At which pressure does the lattice parameter a of HfO2 (P4_2/nmc) reach 3.533 Å, within 0.002 Å? To answer this I ran calculations with PBEsol in Quantum ESPRESSO. As it stands, we can compute results at 0, 2.5, 5 and 7.5 GPa and at no other settings.

The calculation at 0 GPa, the first of the series, gave 3.565 Å. It is known that pressure usually shortens the lattice parameters. As the value was too high, the next run used 5 GPa, and the result was 3.543 Å. A linear estimate based on the last two runs gives about 7.3 GPa, so I took the nearest available setting, 7.5 GPa. It gave 3.532 Å. As this is within the tolerance, no further runs were needed. The search took three runs in total.